At which biaxial strain in the (001) plane does the mean nearest-neighbour distance of Nb6AuPt (Pm-3) reach 2.6349 Å, within 0.0020 Å? Calculations with PBE in VASP answer this question. Runs are restricted to -2.4, -1.6, -0.8 and 0 %, and no intermediate settings can be computed.

Starting at 0 %, the calculation yields 2.6477 Å. Because stretching a crystal usually moves its atoms apart, a value that is too high calls for a move toward -0.8 %. The run there gives 2.6353 Å. This lies within the tolerance, and the search ends here.